Target Debye temperature of CuAu (P4/mmm): determination of the pressure

At which pressure does the Debye temperature of CuAu (P4/mmm) reach 218.5 K, within 1.0 K? Calculations with PBEsol in VASP 6.6.1 answer this. Calculations are available only at 0, 3, 6, 9 and 12 GPa.

The search begins at 6 GPa, giving 233.8 K.

Since the result is too high and the direction is not yet known, a second run at 9 GPa follows, giving 240.3 K.

A linear estimate from the last two runs puts the target near −1.1 GPa. The closest setting available is 0 GPa, which gives 219.0 K.

This meets the target within the tolerance, and no further runs are needed.